Which of 12 crystals of space group P6/mmm has a maximum zone-centre phonon frequency without LO shift of 176 cm⁻¹, within 30 cm⁻¹? To answer this, the candidates are calculated one at a time with PBEsol in the unnamed plane-wave code. The following table collects known values. It lists the bulk modulus of each candidate, as found in earlier calculations.

| candidate | bulk modulus (GPa) |
|---|---|
| ThPd2H2 | 147.0 |
| HfAl2 | 116.6 |
| Ni3CuSn2 | 132.7 |
| Ni3AuSn2 | 136.7 |
| NaAg2 | 56.0 |
| TiB2 | 266.2 |
| ZnCo | 129.3 |
| ZrB2 | 250.7 |
| YB2 | 173.0 |
| ThCu2 | 107.2 |
| YIr5 | 259.8 |
| HfB2 | 261.8 |

Earlier results for crystals of space group P6/mmm show that those with a higher bulk modulus mostly have a higher maximum zone-centre phonon frequency without LO shift. This guides the choice.

First, YB2 is calculated. The result is 624 cm⁻¹.

This lies above the target. A crystal with a lower bulk modulus is tried next: ThCu2, at 107.2 GPa. The result is 198 cm⁻¹.

This is the crystal that was looked for. The search ends here.